### Strain along [100] under uniaxial stress required for a given volume per atom of AlIn5P2N4 (Cm)

The aim is to find the strain along [100] under uniaxial stress at which the volume per atom of AlIn5P2N4 (Cm) reaches 17.275 Å³, within 0.009 Å³. This is determined with MACE-MPA-0+D3(BJ) calculations in MACE. Runs are available at 0, +1.2, +2.4 and +3.6 % and at no intermediate or further settings.

The first run, at 0 %, gives 17.213 Å³. Because stretching a crystal usually gives it more volume, a value that is too low indicates which side to search. The next setting was +1.2 %, and the result was 17.279 Å³. This is within the tolerance, so the search ends after two runs. An interpolation between the runs gives about +1.13 % for exactly 17.275 Å³.